For 13 crystals that contain bismuth, the aim is to find one with a volume per atom of 32.65 Å³ (tolerance 0.60 Å³). The volume per atom was obtained one candidate at a time, using r2SCAN+D3(BJ) in VASP 6.6.1.

Already known for each candidate is the mean atomic mass, as listed here:

| candidate | structure | mean atomic mass (u) |
|---|---|---|
| Bi4Sb4TeSe5S6 | Pm | 101.89 |
| CuBi2O4 | I4/mmm | 77.93 |
| BiBr3 | P6_322 | 112.17 |
| Bi4S4I3Cl | Pm | 115.03 |
| Ba3BiN | P6_3/mmc | 127.00 |
| SrBiAsS6 | P312 | 62.65 |
| Bi3SbS8 | Cm | 83.77 |
| TlBi2 | P6/mmm | 207.45 |
| ScBiSb2Te6 | R3m | 126.31 |
| BiSbTeSe2 | R3m | 123.26 |
| TaBiC2 | P6_3mc | 103.49 |
| SrMg2Bi2 | P-3m1 | 110.84 |
| Bi2Sb2TeSe2S3 | Pm | 104.32 |

Previous results on crystals that contain bismuth were used as a guide. For these, a higher mean atomic mass has mostly been accompanied by a larger volume per atom. The search begins with SrMg2Bi2. Its volume per atom comes out as 31.56 Å³. To bring the result up, Bi4S4I3Cl was tried, having a higher mean atomic mass of 115.03 u. It gives 29.90 Å³. With Bi4S4I3Cl, the value moved away from the target, which the rule of thumb did not predict. Mean atomic mass therefore does not account for everything, and more candidates are tried. To bring the result up, Ba3BiN was tried, having a higher mean atomic mass of 127.00 u. It gives 33.51 Å³. The linear estimate based on the last two points gives a mean atomic mass of about 124.15 u. Among the candidates not yet calculated, BiSbTeSe2 is closest at 123.26 u. It gives 29.78 Å³. Too low a value is obtained, so the search moves to a higher mean atomic mass. ScBiSb2Te6, at 126.31 u, gives 32.57 Å³. With the target of 32.65 Å³ matched within tolerance, the search ends at this crystal after five runs.